Finding the right Fermi velocity among crystals of three elements

Using VASP with revPBE, we calculate the Fermi velocity of 14 crystals of three elements one at a time until one comes within 0.200 ×10⁵ m/s of 2.079 ×10⁵ m/s. The structures used here come from a prior relaxation with PBEsol. For guidance, the table below gives the known mean atomic mass of every candidate.

\begin{tabular}{lrr}
\hline
candidate & structure & mean atomic mass (u) \\
\hline
GeSn2C & R3m & 80.5 \\
Ti2SiGe & P-6m2 & 49.1 \\
Fe2PdPt & Pmmm & 103.3 \\
HfVN2 & Imm2 & 64.4 \\
FeCo2Pt & P2/m & 92.2 \\
CoCuPt2 & Pmmm & 128.2 \\
ZrHfN2 & P4/mmm & 74.4 \\
VWN2 & Imm2 & 65.7 \\
PdPtTe2 & R3m & 139.2 \\
InPdSn2 & P-3m1 & 114.7 \\
AlCoRh & P3m1 & 62.9 \\
LaMnAu2 & P4/mmm & 146.9 \\
ZrVN2 & Imm2 & 42.5 \\
Ti2HgSn & Pmmm & 103.8 \\
\hline
\end{tabular}

Looking at earlier results for crystals of three elements, a higher mean atomic mass usually comes with a higher Fermi velocity. The search makes use of this.

Our first calculation, for Fe2PdPt, yields 4.523 ×10⁵ m/s.

The last result is too high, which points to a crystal with a lower mean atomic mass. For ZrHfN2, with 74.4 u, we get 10.353 ×10⁵ m/s.

This moves away from the target despite the rule of thumb, a reminder that the mean atomic mass is only a rough guide. We continue with ZrHfN2 set aside. With the result above the target, we try ZrVN2, whose mean atomic mass of 42.5 u is lower. Its result is 1.962 ×10⁵ m/s.

That makes it the crystal the search was after, and it ends after three runs.